Finding the biaxial strain in the (11-20) plane that gives GaInBiAs (P3m1) a chosen mean nearest-neighbour distance

This search uses LDA in VASP to find the biaxial strain in the (11-20) plane at which GaInBiAs (P3m1) reaches a mean nearest-neighbour distance of 2.5421 Å within 0.0020 Å. The calculations can only be run at the following settings: -1, 0, +1 and +2 %.

Our first calculation is at +1 %. The result is 2.5649 Å. The result so far is too high. Since stretching a crystal usually moves its atoms apart, the next setting should lie on the side that corrects this, so we ran 0 %, which gave 2.5545 Å. From a linear estimate based on the last two runs, about -1.2 % should reach the target. The closest setting available is -1 %, giving 2.5421 Å. The value is within the tolerance, which completes the search after three runs.